The question is at which strain along [0001] under uniaxial stress the phonon-limited electron mobility at 300 K across the stress of BaAlGeH (P3m1) reaches 187.2 cm²/(V s), within 2.0 cm²/(V s). We answer it with PBEsol calculations in Quantum ESPRESSO. Mobilities combine HSE06 bands (VASP) with GGA electron–phonon couplings (Quantum ESPRESSO). We can only run the calculation at a fixed set of settings, namely -1.6, -0.8, 0, +0.8 and +1.6 %.

So first we try 0 %. That gives 171.0 cm²/(V s). That's under the target, and a single run doesn't show the direction. So we try -1.6 %, and that gives 187.5 cm²/(V s). That is within the tolerance, so the search ends here, after two runs. Interpolating between the runs, we'd hit exactly 187.2 cm²/(V s) at about -1.571 %.